# Adjusting biaxial strain in the (001) plane to set the volume per atom of AlAs (rock salt)

For AlAs (rock salt), the biaxial strain in the (001) plane giving a volume per atom of 18.263 Å³, within 0.080 Å³, was sought. The runs used PBE in CP2K. Runs were available for -3, -1.5, 0, +1.5 and +3 %, and only for these.

Starting at 0 %, the calculation returned 18.733 Å³.

The result up to this point was too high, and stretching a crystal usually gives it more volume. The search accordingly moved to -1.5 %, where the value was 18.306 Å³.

This lay close enough to 18.263 Å³, and the search was ended after two runs.